The question was which of 12 crystals that contain selenium has a maximum zone-centre phonon frequency without LO shift of 185.41 cm⁻¹, to within 10.00 cm⁻¹. I calculated the maximum zone-centre phonon frequency without LO shift for one candidate at a time with GFN1-xTB in tblite 0.8.0.

Here are the candidates with their mean atomic mass, which we already know:

| candidate | structure | mean atomic mass (u) |
|---|---|---|
| ZnPb3Se4 | R-3m | 125.4 |
| ZrTi3Se8 | C222 | 72.2 |
| NbW3Se2S6 | P3m1 | 82.9 |
| TaW3SeS7 | P3m1 | 86.3 |
| TaMo3Se8 | P-6m2 | 91.7 |
| CdPb4Se5 | I4/mmm | 133.6 |
| NbMo3Se8 | Pmm2 | 84.4 |
| ZnPb3Te3Se | P4/mmm | 143.6 |
| W2SeS3 | Pmm2 | 90.5 |
| WMoSe3S | Cm | 91.5 |
| HfW3Se8 | P1 | 113.5 |
| W2Mo2SeS7 | P3m1 | 71.9 |

Earlier results for crystals that contain selenium show that those with a higher mean atomic mass mostly have a lower maximum zone-centre phonon frequency without LO shift, and I used that to guide the choice.

The first candidate was ZrTi3Se8, with a maximum zone-centre phonon frequency without LO shift of 259.50 cm⁻¹.

Since the result is above the target, I picked TaW3SeS7, whose mean atomic mass is higher, at 86.3 u. It came out at 449.17 cm⁻¹.

TaW3SeS7 went the wrong way, contrary to the rule of thumb, which shows that the mean atomic mass is not the whole story. Being above the target, this pointed towards a higher mean atomic mass, so I took ZnPb3Te3Se next, with a mean atomic mass of 143.6 u, and got 167.59 cm⁻¹.

Fitting a straight line to the last two results gives a mean atomic mass of 140.0 u or so for the target. Among the rest, CdPb4Se5 is closest at 133.6 u, and its value came to 171.11 cm⁻¹.

A linear estimate based on the last two runs points to a mean atomic mass of about 93.0 u, so I took TaMo3Se8, whose mean atomic mass of 91.7 u is the nearest remaining. It gave 291.89 cm⁻¹.

A linear estimate from the last two points suggests a mean atomic mass of roughly 128.6 u. The closest remaining candidate is ZnPb3Se4 at 125.4 u, which gave 189.10 cm⁻¹.

So this is the crystal in question, and the search ended after six runs.